Crystals that contain yttrium screened for density

Among 11 crystals that contain yttrium, one with a density of 9.375 g/cm³ (tolerance 0.200 g/cm³) is sought. Each candidate is calculated in turn at the PBEsol level in Quantum ESPRESSO 7.5.

The mean atomic mass of each candidate is already known and is listed below.

| candidate | structure | mean atomic mass (u) |
|---|---|---|
| YScGa2N4 | R-3m | 41 |
| LaYPt4Pb4 | P4mm | 184 |
| KYCdN2 | P-4m2 | 54 |
| YScP2O8 | I-4m2 | 27 |
| Y2ScAlIn4N8 | P3m1 | 51 |
| CsYCdN2 | P-4m2 | 72 |
| YHO2 | P2_1/m | 30 |
| YPd2Sn | Heusler | 105 |
| Y2InN3 | P-3m1 | 56 |
| Ba2YCu3O8 | P4/mmm | 49 |
| CsKNaYCl6 | F-43m | 50 |

In earlier results for crystals that contain yttrium, mean atomic mass and density mostly increase together. Candidates are chosen accordingly.

First run: YHO2, with a density of 4.682 g/cm³. The result falls short of the target. The next candidate has a higher mean atomic mass: YPd2Sn (105 u), which gives 9.321 g/cm³. This meets the target of 9.375 g/cm³, so the search ends with this crystal after two runs.